**Finding the strain along [0001] under uniaxial stress that gives AlGa2InO6 (R3) a chosen mean nearest-neighbour distance**

We want to find the strain along [0001] under uniaxial stress at which AlGa2InO6 (R3) has a mean nearest-neighbour distance of 1.9485 Å, within 0.0005 Å. To find it, we use calculations with MACE-MPA-0, carried out in MACE. Calculations are available only at the following settings: -3, -1.5, 0, +1.5 and +3 %.

The search begins at 0 %, where the result is 1.9463 Å. The value so far is too low. Since stretching a crystal usually moves its atoms apart, the next setting should lie on the side this indicates, so we try +3 %. It gives 1.9508 Å. A linear estimate from the last two runs puts the target at about +1.5 %. The nearest setting we can use is +1.5 %, and it gives 1.9487 Å. That is close enough to 1.9485 Å, and the search stops after three runs.